**Crystals of space group R32: search for a prescribed formation energy**

The aim is to identify which of 13 crystals of space group R32 has a formation energy of -2.4879 eV/atom, within 0.1000 eV/atom. The formation energy is calculated for one candidate at a time, using MACE-MPA-0 in MACE 0.3.16. For all candidates, the mean nearest-neighbour distance has already been calculated. The values are collected below.

```
candidate	mean nearest-neighbour distance (Å)
Ta3Nb3Si2	2.62
LaLuIn2O6	2.16
ScGa3B4O12	1.51
Nb3V3Si2	2.52
KLiNb2S6	2.51
Ca2SiCO6	1.62
Ba2Au3Bi3O8	2.37
ScInB2O6	1.54
SrHf3O6	2.10
Sc3GaO6	2.04
SrSc2HfO6	2.05
MgSnO3	2.06
LaGa2BiO6	2.08
```

The selection of candidates is guided by earlier results for crystals of space group R32, in which a larger mean nearest-neighbour distance mostly goes with a higher formation energy. The first calculation is carried out for Sc3GaO6 and yields a formation energy of -3.2205 eV/atom. Being below the target, this result points to a crystal with a larger mean nearest-neighbour distance. Ba2Au3Bi3O8, whose mean nearest-neighbour distance is 2.37 Å, gives -1.1350 eV/atom. On a linear estimate from the last two results, the target corresponds to a mean nearest-neighbour distance of about 2.16 Å. The candidate nearest to this is LaLuIn2O6, at 2.16 Å, and the calculation gives -2.5875 eV/atom. With this result the search is complete after three runs. The crystal matches -2.4879 eV/atom within the tolerance.